Our question concerns TeSe3 (P4/mmm): for which strain along [001] under uniaxial stress is its mean nearest-neighbour distance equal to 2.862 Å, within a tolerance of 0.001 Å? We answer it by calculation, using VASP 6.6.1 with PBEsol. The calculations can be carried out only at the following settings: -0.8, 0, +0.8 and +1.6 %.

We begin at 0 % and obtain 2.868 Å. The value is above the target, but one run alone does not show which way to move. A second run at −0.8 % yields 2.871 Å.

A straight line through the last two results reaches the target at about +1.60 %. The nearest available setting is +1.6 %, which gives 2.856 Å. A linear estimate from the last two runs places the target near +0.64 %. The closest setting we can use is +0.8 %, and there the result is 2.862 Å. Since this value is close enough to the target of 2.862 Å, the search is complete. It took four runs.